Task: among 12 crystals of space group Cmcm, find one with a formation energy of −1.435 eV/atom ± 0.100 eV/atom. Each candidate is calculated separately with PBE+U in VASP. Already available for every candidate is its mean atomic mass:

```
candidate    mean atomic mass (u)
Na4VHgO5                     38.5
GdGa10Ni2                    74.8
MnReO3F2                     46.7
FeNO4                        22.3
CsNaMnO3                     43.1
Rb3CoPdO4                    54.0
MnCrO4                       28.5
Gd3AlFe2Ge2                  94.5
NaVFeF7                      26.3
KZrMnF7                      31.8
V2AlO5                       26.1
LaGdHg4Rh2                  163.0
```

Among crystals of space group Cmcm, a higher mean atomic mass has mostly gone with a higher formation energy in earlier results, and the search uses this.

KZrMnF7 comes first and gives −3.619 eV/atom.

The value falls short of the target, so the next candidate has a higher mean atomic mass. Gd3AlFe2Ge2, at 94.5 u, gives −0.407 eV/atom.

The linear estimate is a mean atomic mass of about 74.4 u. Of the remaining candidates, GdGa10Ni2 comes closest with 74.8 u, and it gives −0.240 eV/atom.

Against the rule of thumb, the value for GdGa10Ni2 is further from the target. The mean atomic mass is clearly not the whole story. Since that is too high, Na4VHgO5, with a lower mean atomic mass of 38.5 u, is next. Result: −1.765 eV/atom.

From the last two results, a linear estimate puts the target near a mean atomic mass of 46.4 u. The next candidate is therefore MnReO3F2, with 46.7 u. It gives −2.322 eV/atom.

The result for MnReO3F2 moved away from the target, against the rule of thumb, so the mean atomic mass is not all that matters. Since that is too low, Rb3CoPdO4, with a higher mean atomic mass of 54.0 u, is next. Result: −1.409 eV/atom.

It meets the target −1.435 eV/atom, and the search ends with this crystal.